Picking out a crystal of wanted effective electron mass from crystals of space group P4mm

Among 10 crystals of space group P4mm, we look for an effective electron mass of 0.305 mₑ within 0.020 mₑ. Candidates are run one after another with r2SCAN in GPAW.

The table below lists the band gap for each candidate, as known from earlier calculations.

| candidate | band gap (eV) |
|---|---|
| BaSrTi2O6 | 2.24 |
| MgZrO3 | 2.89 |
| SnPbCl2F2 | 2.89 |
| ScAl2InN4 | 1.01 |
| Rb2Cu2TeSe | 0.82 |
| Y2ScInN4 | 0.85 |
| Ba2HfTiO6 | 2.90 |
| Na2Cu2TeSe | 0.72 |
| NaSn2BiO6 | 2.08 |
| K2Cu2TeSe | 0.94 |

For crystals of space group P4mm, earlier results mostly pair a larger band gap with a larger effective electron mass. Candidates are picked with this in mind.

A first run on Na2Cu2TeSe yields 0.129 mₑ. The value lies below the target. Next is NaSn2BiO6, whose band gap of 2.08 eV is larger, and it gives 0.299 mₑ. This crystal is the one sought, so the search ends after two runs.